### The strain normal to the plane of GaAlN2 (P3m1) as a function of biaxial strain in the (0001) plane, and where it hits the target

At which biaxial strain in the (0001) plane does the strain normal to the plane of GaAlN2 (P3m1) reach 0.932 %, within 0.090 %? We answer this with CHGNet 0.3.0 calculations in the chgnet package. The settings available for the runs are -1, -0.5, +0.5 and +1 %, and no others.

The search opens with a run at +0.5 %, which gives -0.446 %. Our value is too low, and a crystal that is stretched in a plane usually gets thinner across it. The search therefore moves to -1 %, where we get 0.875 %. That is within the tolerance, and the search ends after two runs.